At which strain along [110] under uniaxial stress does the band gap of Ba2ZrSnO6 (P4/mmm) reach 3.424 eV, within 0.010 eV? I answer this question with calculations using PBE in CP2K. Before these calculations, I relaxed the structures with a different method, PBEsol. The available data are limited to the settings -2, -1, 0, +1 and +2 %.

The run at 0 %, with which I began, gives 3.352 eV. That is too low, but from one point alone I cannot tell which direction raises it. I therefore tried -1 % and obtained 3.418 eV. The result falls within the tolerance, and two runs were enough to reach it.